### Screening crystals that contain gallium for a set effective hole mass

Among 9 crystals that contain gallium, we are looking for one whose effective hole mass is 0.65 mₑ, to within 0.02 mₑ. Each candidate is calculated in turn with r2SCAN in GPAW. For the geometry, we relied on structures that had already been relaxed with PBE+D3(BJ). Here are the values of minimum direct gap for the candidates, known from earlier calculations.

```
candidate          minimum direct gap (eV)
Ga4In4Se7S (P3m1)                      0.9
Ga2In2Se3S (P3m1)                      1.0
Ga2SeS (P6_3mc)                        1.7
Ga3InS4 (P3m1)                         1.7
Ga4SeS3 (P3m1)                         1.9
LiGaBr4 (Cmmm)                         1.5
Al3Ga5S8 (P3m1)                        2.5
GaInS2 (P-6m2)                         1.5
Ga3InSe4 (P3m1)                        1.1
```

We can use what earlier results tell us about crystals that contain gallium. In these, the ones with a larger minimum direct gap mostly also have a larger effective hole mass, and this steers the search.

The search opens with Ga2SeS, whose calculated effective hole mass is 0.36 mₑ. Too low. The next candidate should have a larger minimum direct gap, so we pick Al3Ga5S8, with 2.5 eV, and get 0.65 mₑ. So this crystal is the one we were searching for, and we can stop here.